Among 8 crystals of two elements, a crystal with an effective electron mass of 0.23 mₑ, within 0.01 mₑ, is sought. Each effective electron mass comes from a PBEsol+SOC calculation in FLEUR, done one candidate after another. Relaxation of the structures had been done with PBEsol in advance. Values of the band gap from earlier calculations are collected below for all candidates.

| candidate | band gap (eV) |
|---|---|
| Na2Te (antifluorite) | 1.8 |
| Li2O (antifluorite) | 4.9 |
| Li2S (antifluorite) | 3.2 |
| SrTe (rock salt) | 1.3 |
| Na2S (antifluorite) | 2.4 |
| Na2Se (antifluorite) | 1.9 |
| Na2O (antifluorite) | 2.0 |
| Li2Te (antifluorite) | 2.1 |

Among crystals of two elements, a larger band gap has mostly gone with a larger effective electron mass in earlier results. The search uses this as a guide.

First, Na2S is calculated, giving 0.28 mₑ. Na2Te follows, as its band gap of 1.8 eV is smaller and the last result was too high. The result is 0.20 mₑ. A straight line through the last two results puts the target at a band gap of about 2.0 eV. Of those left, Na2O comes nearest (2.0 eV), and it gives 0.32 mₑ. Since the result is too high, Na2Se is chosen for its smaller band gap (1.9 eV). It gives 0.23 mₑ. This is within the tolerance of the target, so this crystal is the one sought.